I want to find the strain along [0001] under uniaxial stress at which Ta2GaC (P6_3/mmc) has a mean nearest-neighbour distance of 2.3464 Å, within 0.0004 Å. For this I use PBE in Quantum ESPRESSO 7.5. The runs I have available cover -1, -0.5, 0, +0.5 and +1 % and nothing in between.

The first run, at +1 %, gives 2.3478 Å. I have a value that is too high. Because stretching a crystal usually moves its atoms apart, the next setting to try is 0 %, and it yields 2.3435 Å. A linear estimate based on the last two runs points to about +0.67 %. At +0.5 %, the nearest available setting, the result is 2.3456 Å. Between +0.5 % and +1 % there is no further setting to try, and the target 2.3464 Å lies between their results. Neither result is within the tolerance. I take +0.5 % as the closest, giving 2.3456 Å, and estimate by a straight line that +0.68 % would hit the target.